**Finding the pressure that gives PH2SeC8F3 (P-1) the wanted band gap**

At which pressure does the band gap of PH2SeC8F3 (P-1) reach 2.045 eV, within 0.040 eV? I answer this question with HSE12 calculations in the unnamed plane-wave code. All structures come from an earlier relaxation with HSE06+D3. I can only run the calculation at the following settings: 0, 1.5, 3 and 6 GPa.

I start with a run at 0 GPa and obtain 2.335 eV. My first run used a setting at the end of the range, and its value came out too high. Only settings on one side remain, so I try 1.5 GPa next, which gives 2.066 eV. That meets the tolerance, and the search is complete.